At which strain along [010] under uniaxial stress does the uniaxial stress of GeSnO4 (Cmmm) come to -7.34 GPa, within 1.00 GPa? This is answered with LDA in CP2K 2026.2. Runs are available only at -3, -1.5, +1.5 and +3 %.

The first run, at +1.5 %, gives 5.94 GPa. The next run uses -1.5 % and gives -6.91 GPa. This choice follows from the last result, which was too high, and from the fact that more stretching needs more tensile stress. This lies close enough to the target of -7.34 GPa. The search stops after two runs.